I wanted to find, among 11 crystals of space group P3m1, one with a maximum zone-centre phonon frequency without LO shift of 880 cm⁻¹ give or take 20 cm⁻¹. Each candidate was calculated in turn with PBEsol in VASP. I collected the mean nearest-neighbour distance of the candidates from earlier calculations in this table:

| candidate | mean nearest-neighbour distance (Å) |
|---|---|
| In4Sb2AsP | 2.6721 |
| Ga2BP3 | 2.1557 |
| YAgSe2 | 2.6425 |
| Al4Sb3As | 2.5892 |
| MgZn2HgS4 | 2.3764 |
| Si3GeC4 | 1.8975 |
| In2TlP3 | 2.5546 |
| ZnCd3Se2S2 | 2.4894 |
| LuAl3N4 | 1.9244 |
| YInO3 | 2.2070 |
| Al3P2N | 2.1309 |

Earlier results for crystals of space group P3m1 suggest that the maximum zone-centre phonon frequency without LO shift is mostly lower when the mean nearest-neighbour distance is larger. That guided my choice.

I began with In2TlP3. Its maximum zone-centre phonon frequency without LO shift comes out at 321 cm⁻¹. The value is too low, so Si3GeC4 is tried next for its smaller mean nearest-neighbour distance of 1.8975 Å. It gives 885 cm⁻¹. This is the one, and the search ends here.